Finding the share of S replaced by Se that gives ZrSn2S6 (single layer) a chosen lattice parameter a

The question here is which share of S replaced by Se sets the lattice parameter a of ZrSn2S6 (single layer) to 3.71 Å, within 0.01 Å, and we answer it with PBEsol calculations in VASP 6.6.1. Calculations are possible at 0, 16.7, 50, 83.3 and 100 % and at no intermediate or further settings.

The search begins at 83.3 %, where the result is 3.76 Å. The result exceeds the target, but one run alone does not indicate the direction. A second run at 100 % gives 3.78 Å.

Drawing a straight line through the last two results, we expect the target at about 42 %. The nearest setting, 50 %, yields 3.71 Å. With this value inside the tolerance, no further run is needed.

The runs described so far appear in the following table in the order of their completion.

\begin{tabular}{lr}
\hline
share replaced (\%) & a (Å) \\
\hline
83.3 & 3.76 \\
100 & 3.78 \\
50 & 3.71 \\
\hline
\end{tabular}